**Finding the biaxial strain in the (110) plane that gives AlAgSe2 (I-42d) a target density**

I look for the biaxial strain in the (110) plane at which the density of AlAgSe2 (I-42d) comes to 4.83 g/cm³, within 0.01 g/cm³, using PBE+D3(BJ) in CP2K 2026.2. My calculations cover -3, -1.5, 0, +1.5 and +3 % and nothing else.

The first run, at +1.5 %, gives 4.90 g/cm³. The last result was too high. Since stretching a crystal usually lowers its density, the target lies toward +3 %, and that run gave 4.82 g/cm³. With this, the search is done. The result is within the tolerance, and it took two runs.